Aim of these runs: find the share of Si replaced by Al at which the lattice parameter a of ScNbSi (Fmmm) comes to 5.127 Å within 0.003 Å. Method: PBEsol, program: GPAW. I can only run the calculations at 0, 8.33, 12.5 and 25 %.

I start at 25 %, which gives 5.181 Å. With the first run at an end of the range and its value too high, only settings on one side remain. I tried 12.5 % and got 5.152 Å.

The linear estimate from the last two runs is about 1.7 %. Nearest setting available: 0 %. Result: 5.128 Å. Close enough to 5.127 Å. I stop the search after three runs.